**Biaxial strain in the (0001) plane as a control on the volume per atom of ZnCdSeS (P3m1)**

We ask at which biaxial strain in the (0001) plane the volume per atom of ZnCdSeS (P3m1) reaches 23.420 Å³, within 0.080 Å³, and answer this with Stillinger-Weber calculations in LAMMPS. Calculations are available only at the following settings: -2.4, -1.2, 0, +1.2 and +2.4 %.

A first calculation at +2.4 % gives a value of 24.607 Å³.

The current value is too high, and the physics offers a clear guide here: stretching a crystal usually gives it more volume. Following this, the search turns to 0 %, where the value is 23.826 Å³.

The last two runs, joined by a straight line, point to roughly -1.2 %. At -1.2 %, the closest setting available, the value is 23.426 Å³.

This meets the target of 23.420 Å³ within the tolerance, which concludes the search after three runs.